The task: find one of 12 crystals of three elements whose formation energy is -1.40 eV/atom, within 0.09 eV/atom. We calculate candidates one by one with LDA in GPAW.

The table below shows the volume per atom for each candidate, taken from earlier calculations.

| candidate | volume per atom (Å³) |
|---|---|
| VCoO4 (Cmmm) | 8.75 |
| ReSnS4 (P-6m2) | 18.87 |
| SiGeO4 (P-42_1m) | 8.48 |
| HfV2W3 (Cmmm) | 15.06 |
| ZnAlGa (P4mm) | 16.39 |
| LiAlS2 (R-3m) | 15.21 |
| HfNbN2 (P4/mmm) | 10.68 |
| Be2Ge2Pb (P4/nmm) | 16.26 |
| TiVSi2 (Pmmm) | 13.07 |
| V6BiN2 (P312) | 13.07 |
| Si5GeSn2 (Pm) | 23.07 |
| HgAs2O6 (P-31m) | 11.24 |

We draw on earlier results for crystals of three elements. In these, a larger volume per atom mostly means a higher formation energy. That steers the choice.

Si5GeSn2 goes first. It gives 0.09 eV/atom. This is too high. So we pick a crystal with a smaller volume per atom: ZnAlGa, with 16.39 Å³. It gives 0.08 eV/atom. Too high. HfNbN2 has a smaller volume per atom, 10.68 Å³. Its result is -1.79 eV/atom. A straight line through the last two results puts the target at a volume per atom of about 11.87 Å³. HgAs2O6 comes nearest among those left, with 11.24 Å³. It gives -1.33 eV/atom. This crystal fits the target of -1.40 eV/atom. We end the search here.